The aim is to identify, among 8 crystals that contain aluminium, one with a formation energy of -0.518 eV/atom within 0.010 eV/atom, and to this end the candidates are calculated one at a time with PBEsol in GPAW.

Previous calculations supply the mean nearest-neighbour distance of all candidates considered here, which are listed in the following table.

```
candidate          mean nearest-neighbour distance (Å)
MgAl4PbO8 (F-43m)                               1.9757
MnAlCuSn (P4mm)                                 2.6227
AlGa2SbAs2 (P3m1)                               2.4922
Al4GaAs5 (I-4)                                  2.4609
Al5NiRh2 (Pmm2)                                 2.5031
TaNb2Al7Cu (Cm)                                 2.6696
Al8NiAgIr2 (C222)                               2.5360
Ta3AlCo6Ir2 (Cm)                                2.4133
```

For crystals that contain aluminium, earlier results indicate that a larger mean nearest-neighbour distance mostly comes with a higher formation energy. This relation is used to direct the search.

Starting with MnAlCuSn, the calculation gives a formation energy of 0.039 eV/atom.

The result lies above the target, so the next candidate should have a smaller mean nearest-neighbour distance. This is AlGa2SbAs2, whose mean nearest-neighbour distance is 2.4922 Å, and it yields -0.250 eV/atom.

A linear estimate from the two latest results gives a mean nearest-neighbour distance of about 2.3712 Å for the target, and Ta3AlCo6Ir2, which at 2.4133 Å comes nearest among the remaining crystals, gives -0.264 eV/atom.

Because the value exceeds the target, MgAl4PbO8 is tried next, since its mean nearest-neighbour distance of 1.9757 Å is smaller. It returns -2.581 eV/atom.

After four runs, the search ends without a match. Taken together with the rule that guided the selection, the results so far place the wanted crystal at a mean nearest-neighbour distance between 1.9757 Å and 2.4133 Å, yet none of the candidates still untried falls within that interval. The closest result obtained was that of Ta3AlCo6Ir2, at -0.264 eV/atom.